### Pressure needed for a given lattice parameter a of In2Ge2O7 (C2/m)

Which pressure gives In2Ge2O7 (C2/m) a lattice parameter a of 6.648 Å, within 0.006 Å? Runs with PET-OMat-S in UPET are used to find it. Runs are available only at 0, 3, 6 and 12 GPa.

The first setting is 0 GPa. It gives 6.765 Å. So far the result is too high. Because pressure usually shortens the lattice parameters, the search moved to 6 GPa. That run gave 6.691 Å. A straight line through the last two results meets the target near 9.5 GPa. The run at 12 GPa gives 6.647 Å. The search finished after three runs. The last result is within the tolerance.